Which share of Cl replaced by Br gives Mg4AsCl5 (P-62m) a band gap of 2.2 eV, within 0.1 eV? Runs with LDA in SIESTA 5.4.2 are used to find it. Runs are available only at 0, 60, 80 and 100 %.

At 0 %, the first run gives 2.7 eV.

The starting setting was the most extreme one available. Its value exceeded the target. Settings on the far side do not exist, so the search moved the other way. With 60 %, the value is 2.2 eV. The target of 2.2 eV is reached within the tolerance. The search ends here after two runs.